Among 9 crystals that contain titanium, we seek one whose effective electron mass is 1.29 mₑ, to within 0.04 mₑ. Each candidate is calculated in turn with WC, using FLEUR. The geometries were not optimized anew: they had been relaxed beforehand with PBE. Earlier calculations provide the band gap for every candidate. These values are collected below.

```
candidate                  band gap (eV)
ZrHf2TiO8 (P-4m2)                   2.27
BaSrTi2O6 (Fm-3m)                   1.74
CaTiO3 (cubic perovskite)           1.83
ZrTiGe2O6 (Fm-3m)                   1.57
TiGeO3 (cubic perovskite)           1.93
TiGeO4 (Pmmm)                       1.25
BaTiO3 (cubic perovskite)           1.72
Mg2TiSiO6 (R3)                      3.37
SrTiO3 (cubic perovskite)           1.78
```

The choice is guided by a tendency seen in earlier results for crystals that contain titanium: a larger band gap mostly goes with a larger effective electron mass. For Mg2TiSiO6, the first candidate, the effective electron mass is found to be 2.07 mₑ. This is too high, so a crystal with a smaller band gap is taken next: ZrHf2TiO8, with a band gap of 2.27 eV. It gives 1.29 mₑ. The value is within the tolerance of the target, and this crystal is the one sought.